For ZnS (wurtzite), the question is which biaxial strain in the (0001) plane yields a density of 4.330 g/cm³ within 0.006 g/cm³. Calculations with LDA, carried out in SIESTA, provide the answer. No settings other than 0, +0.75, +1.5 and +2.25 % were considered in the runs.

The search opens with a run at 0 %, which gives 4.370 g/cm³.
The current value is too high, and the physics offers a clear guide here: stretching a crystal usually lowers its density. Following this, the search turns to +1.5 %, where the value is 4.289 g/cm³.
Fitting a straight line to the last two results gives an estimate of about +0.74 %. The nearest available choice is +0.75 %, where the calculation returns 4.329 g/cm³.
The value falls within the tolerance, and the search stops here, having used three runs.